# Setting the volume per atom of TiO2 (rutile) by isotropic strain

The aim is to find the isotropic strain at which TiO2 (rutile) has a volume per atom of 11.25 Å³ to within 0.05 Å³, using PBEsol in the unnamed code. Calculations can only be run at the following settings: 0, +0.6, +1.2, +2.4 and +3 %.

The run at 0 % comes out at 10.32 Å³.

So far the result is too low, and a stretched lattice has more volume per atom. That points to +0.6 %, which gives 10.51 Å³.

Drawing a straight line through the last two results suggests about +2.94 %. The nearest setting we can use is +3 %, giving 11.28 Å³.

Close enough to 11.25 Å³, so the search is complete.

The runs described above are listed below in the order in which they were carried out.

| strain (%) | volume per atom (Å³) |
|---|---|
| 0 | 10.32 |
| 0.6 | 10.51 |
| 3 | 11.28 |